This search covers 13 crystals of space group P6_3/mmc. The goal is a mean nearest-neighbour distance of 2.549 Å within 0.030 Å, and candidates are calculated one after another using PET-MAD-S 1.6 in UPET. The table below gives the known mean atomic mass of each candidate.

```
candidate	mean atomic mass (u)
LiBeSb	46
Cu	64
HfMn2	96
Nb2SnC	79
LiAgF2	38
NaPd2	79
ZrMo2N3	54
HfCd2	134
NaBi3	162
BaCu	100
Zr2MoN	73
Hf2AsP	116
TaMo2N3	69
```

Among crystals of space group P6_3/mmc, a higher mean atomic mass has mostly gone with a larger mean nearest-neighbour distance in earlier results, and this guides which candidate to try next. We start with HfCd2. It gives 2.911 Å. That is above the target, so the next candidate should have a lower mean atomic mass: HfMn2, whose mean atomic mass is 96 u. It gives 2.533 Å. That meets the requirement, and this crystal is the one the search was after. The search took two runs.